Which strain along [100] under uniaxial stress gives BaTiO3 (Amm2) a volume per atom of 13.436 Å³? We accept results within 0.006 Å³. The calculations use VASP 6.6.1 with PBE. The choice is limited to 0, +1.5, +3 and +4.5 %. A run at a setting in between is not possible.

We start at +4.5 %. The result is 13.494 Å³. So far the result is too high. Because stretching a crystal usually gives it more volume, the next setting is +1.5 %. It gives 13.390 Å³. By a straight line through the last two runs, the target lies near +2.8 %. The nearest setting is +3 %. It yields 13.433 Å³. The value matches 13.436 Å³ within the tolerance, and no further run is needed.